Goal: a birefringence of 0.076 for GeSe2 (I-42d), within 0.002, by adjusting the strain along [001] under uniaxial stress. All runs use EV93 in VASP 6.6.1. I took the structures from an earlier relaxation with r2SCAN. Only the following settings can be used for a run: -1, -0.5, 0, +0.5 and +1 %.

My first run is at -0.5 % and gives 0.060.

The value is below the target. With a single run I cannot tell which direction raises it, so I try 0 % next and get 0.068.

A linear estimate from the last two runs puts the target near +0.50 %, so I run at +0.5 %, the closest setting available. It gives 0.076.

That is within the tolerance, so the search stops here.